Calculations with r2SCAN+D3(BJ) in the unnamed code, done one candidate at a time, were used to find which of 13 crystals of four elements has a mean nearest-neighbour distance of 2.5494 Å, within 0.0600 Å.

Known beforehand for each candidate is its mean atomic mass:

| candidate | mean atomic mass (u) |
|---|---|
| ZrHf2Se2S4 (C2/m) | 81.6 |
| Y2ScAlO6 (P-6m2) | 34.6 |
| Sc2GaInO6 (R3) | 37.0 |
| Zn4Cd4SeS7 (P3m1) | 63.4 |
| BeCu2GeSe4 (I-4) | 65.6 |
| TaNbIn2O8 (P2) | 52.6 |
| PtMoTe2Se2 (P3m1) | 117.4 |
| Hf4TiSe8S2 (P3m1) | 97.2 |
| CuBC4N4 (P-43m) | 17.8 |
| TaSnTe2Se2 (Cm) | 118.8 |
| SiH9C3Cl (P2_1/m) | 7.8 |
| AlGa2BP4 (Pmm2) | 37.6 |
| Bi5SbTe7Se2 (P3m1) | 147.9 |

Among crystals of four elements, a higher mean atomic mass has mostly gone with a larger mean nearest-neighbour distance in earlier results, so the search uses that. I started with TaNbIn2O8. Result: 1.9555 Å. Too low, so next a crystal with a higher mean atomic mass: Hf4TiSe8S2 (97.2 u), which gives 2.6194 Å. From a straight-line estimate the target should lie at a mean atomic mass of about 92.5 u. Next is ZrHf2Se2S4 (81.6 u), giving 2.5676 Å. This crystal meets the target within the tolerance. Total: three runs.